The aim of this part of the work was to locate the strain along [1-100] under uniaxial stress for which the density of ZrTi2CN2 (P3m1) equals 5.83 g/cm³ within a tolerance of 0.01 g/cm³. The calculations were carried out with r2SCAN in VASP. Since runs are possible only at -2, -1, 0, +1 and +2 %, the answer is restricted to these values.

At -2 %, the initial run gives 5.96 g/cm³.

It is known that stretching a crystal usually lowers its density. As the current result was too high, this pointed to 0 % as the next setting, and the run there gave 5.90 g/cm³.

From a linear estimate through the previous two runs, the target should lie at about +2.3 %. The closest setting that can be used is +2 %, and it gives 5.83 g/cm³.

The result is thus within the tolerance, and the search concluded after three runs in total.